## A search among crystals that contain titanium for a chosen density of states near the Fermi level

This search aimed to find, among 10 crystals that contain titanium, one whose density of states near the Fermi level came within 0.03 states/eV per atom of 1.30 states/eV per atom. Each candidate was calculated in turn with PBEsol using FLEUR. The structures used here had previously been relaxed with LDA. The table below gives the mean atomic mass of every candidate, which was known beforehand.

| candidate | mean atomic mass (u) |
|---|---|
| Ti3Co3Si2Ge (P-6) | 49.9 |
| TiVGe2 (P-6m2) | 61.0 |
| TiTaCo6 (P4/mmm) | 72.8 |
| TiMoN2 (P-3m1) | 43.0 |
| TiFeNiRe (P4mm) | 87.2 |
| Ti3WN4 (P-3m1) | 47.9 |
| ZrTiGe2 (Amm2) | 71.1 |
| TiTaN2 (P4/mmm) | 64.2 |
| TiCo2Bi (Heusler) | 93.7 |
| HfTiGe2 (Amm2) | 92.9 |

For crystals that contain titanium, a higher mean atomic mass had mostly coincided with a higher density of states near the Fermi level in earlier results, so candidates were selected with this in mind.

The calculation for Ti3WN4, the first candidate, gave 0.40 states/eV per atom. The result was too low. A candidate with a higher mean atomic mass was therefore chosen, HfTiGe2 at 92.9 u, and it gave 0.44 states/eV per atom. This was too low, so a crystal with a higher mean atomic mass was tried next: TiCo2Bi, with a mean atomic mass of 93.7 u. It gave 1.30 states/eV per atom. This was the crystal that had been sought, and the search ended there.